Calculations with r2SCAN in GPAW were used to find at which biaxial strain in the (001) plane the mean nearest-neighbour distance of BaTiO3 (cubic perovskite) came to 2.172 Å, within 0.001 Å. At no setting other than -1.2, 0, +1.2 and +2.4 % was a run possible.

The search began at 0 %, where the calculation gave 2.169 Å. +1.2 % was tried next and gave 2.173 Å. It had been chosen because the value was too low and because stretching a crystal usually moves its atoms apart. The result lay within the tolerance around the target of 2.172 Å, so no further run was made.